Tuning the uniaxial stress of NbMoS4 (P-6m2) by strain along [11-20] under uniaxial stress

At what strain along [11-20] under uniaxial stress does NbMoS4 (P-6m2) have a uniaxial stress of −2.69 GPa, within 0.30 GPa? rev-vdW-DF2 runs in CP2K are used to find out. At -1.5, -0.75, +0.75 and +1.5 % a run is possible, and at no other setting.

Run one: +0.75 %, giving 1.30 GPa.
The value so far is too high. Since more stretching needs more tensile stress, the next setting is −1.5 %. It gives −2.75 GPa.
That is within the tolerance of the target, so the search ends.